For MgAl2O4 (Imma), we seek the biaxial strain in the (010) plane at which the volume per atom comes to 9.681 Å³ within 0.040 Å³, using PET-OMat-S calculations in UPET. Calculations are available only at -1.2, 0, +1.2 and +2.4 %, so the answer must be chosen from these settings.

Starting at +2.4 % gives 9.918 Å³.

Because stretching a crystal usually gives it more volume, a value that is too high calls for a move to 0 %. That setting gives 9.565 Å³.

From a linear estimate based on the last two runs, the target should lie near +0.8 %. The run at +1.2 %, the nearest available setting, gives 9.745 Å³.

The target of 9.681 Å³ falls between the results for the neighbouring settings 0 % and +1.2 %, yet both miss it by more than the tolerance. The nearest result is 9.745 Å³ for +1.2 %. Linear interpolation places the target at about +0.8 %.